The task is to pick out, among 14 crystals that contain zinc, one with a formation energy of -2.0374 eV/atom, within 0.0700 eV/atom. Each candidate is calculated in turn with PBE in VASP 6.6.1.

What is known beforehand is the mean atomic mass of each crystal, listed in the table below.

| candidate | structure | mean atomic mass (u) |
|---|---|---|
| Zn5Co7BC2 | Pmma | 51.6 |
| CaZnAsI | R3m | 76.8 |
| Mg2ZnS3 | P3m1 | 35.0 |
| Zn2CuO3 | Imm2 | 40.4 |
| Zn2NiCu | P4/mmm | 63.2 |
| MgZnIn4S8 | F-43m | 57.5 |
| Zn3Al5Au4 | P-42m | 93.2 |
| La2ZnHg | Heusler | 135.9 |
| Zn2CuO3 | P3m1 | 40.4 |
| Zn3CdHg2Se3S3 | Cm | 86.9 |
| HfZn2PbO6 | R3 | 61.2 |
| ZnGeO2 | R-3m | 42.5 |
| Zn2NiTe3 | Imm2 | 95.4 |
| Mg3ZnCoO5 | Imm2 | 27.7 |

Past results for crystals that contain zinc suggest that a higher mean atomic mass mostly comes with a higher formation energy. The search leans on that tendency when picking candidates.

First in line is Mg2ZnS3, with a calculated formation energy of -1.2029 eV/atom. Being too high, the result points towards a lower mean atomic mass, so Mg3ZnCoO5 is tried next. Its mean atomic mass is 27.7 u, and it yields -2.0105 eV/atom. This result is close enough to the target of -2.0374 eV/atom, which makes this crystal the one sought.